I looked for the strain along [111] under uniaxial stress that gives Li2CuSb (F-43m) a uniaxial stress of 2.2 GPa, allowing 0.2 GPa either way. The calculations use PET-OMat-S in UPET 0.3.1. The available runs cover -2, -1, +1 and +2 % and nothing in between.

Starting at −2 %, I obtain −2.6 GPa.

With the value too low, I used what is known from physics: more stretching needs more tensile stress. That pointed me to +1 %, and the run gave 1.1 GPa.

From a straight line through the last two runs I expect the target near +1.9 %, so I go to +2 %, the closest available. The result is 2.1 GPa.

That is close enough, so no further runs were needed.